From a set of 8 crystals of the CdI2 type, a crystal with a density of 6.1 g/cm³, within 0.2 g/cm³, is to be found by successive r2SCAN+rVV10 calculations with VASP.

The table below lists the previously known mean atomic mass of each candidate.

| candidate | mean atomic mass (u) |
|---|---|
| TiO2 | 26.6 |
| Ta2N | 125.3 |
| PtS2 | 86.4 |
| PtTe2 | 150.1 |
| WSe2 | 113.9 |
| PtSe2 | 117.7 |
| SnSe2 | 92.2 |
| HfS2 | 80.9 |

Earlier results for crystals of the CdI2 type show that a higher mean atomic mass mostly goes with a higher density, and this trend is used to guide the choice of candidates. PtS2 is calculated first and gives 7.7 g/cm³. As the result is too high, HfS2 is calculated next, its mean atomic mass of 80.9 u being lower. It yields 6.0 g/cm³. The target of 6.1 g/cm³ is thus met by this crystal, and no further candidates were examined.